For GaInTeSe (P-6m2), the strain along [11-20] under uniaxial stress is sought at which the density equals 5.40 g/cm³ to within 0.01 g/cm³. The calculations use PBE+D3(BJ) in GPAW. Runs can be carried out at the following settings only: 0, +1.2, +2.4 and +3.6 %.

Starting at 0 %, the result is 5.49 g/cm³. The value obtained is too high. Physically, stretching a crystal usually lowers its density. The search accordingly proceeds to +2.4 %, with a result of 5.43 g/cm³. The last two runs, joined by a straight line, point to about +3.6 %. At +3.6 %, the nearest setting available, the result is 5.40 g/cm³. Since this is within the tolerance, the search is closed, having taken three runs in total.